Using PET-MAD-S 1.6+D3(BJ) as run in UPET, calculations are performed for AlGa3Sb4 (P-43m) at several values of the strain along [111] under uniaxial stress until its mean nearest-neighbour distance lies within 0.002 Å of 2.618 Å. Only the settings -2.4, -1.2, 0, +1.2 and +2.4 % are available for the runs.

The search begins at 0 %, where the result is 2.648 Å.

Stretching a crystal usually moves its atoms apart, as is known from physics. With the current value too high, this fixes the side on which the next setting lies, and -1.2 % was therefore run. Its result was 2.634 Å.

A linear estimate from the last two points puts the target at roughly -2.6 %. The next run is therefore made at -2.4 %, the nearest available setting, and gives 2.619 Å.

This result lies close enough to the target, so no further runs are needed.

The following table gathers the runs described above and gives them in the order in which they were done.

```
strain (%)  mean nearest-neighbour distance (Å)
0                                         2.648
-1.2                                      2.634
-2.4                                      2.619
```